Among 9 crystals of space group I4mm that contain oxygen, we want one whose elastic constant C11 is 161.31 GPa, within 7.00 GPa. The elastic constant C11 comes from MACE-MPA-0+D3(BJ) calculations in MACE, one crystal at a time. Earlier calculations give the formation energy of each candidate. The table lists them.

```
candidate  formation energy (eV/atom)
Na2InAgO2                      -0.941
ScBiSO2                        -2.140
ZnSn7O8                        -1.465
YGaPbO4                        -2.345
ScBiTeO2                       -1.991
Sr3HfGeO7                      -3.055
MgSn7O8                        -1.612
MgSn3O4                        -1.710
Sr3HfSnO7                      -3.048
```

For crystals of space group I4mm that contain oxygen, earlier results show that a higher formation energy mostly goes with a lower elastic constant C11. We use this to pick the next candidate.

The search begins with ScBiSO2, which gives 208.04 GPa.

The value is above the target. So the next crystal should have a higher formation energy. MgSn3O4 has -1.710 eV/atom, and it gives 158.69 GPa.

So this crystal is the one we wanted. We stop.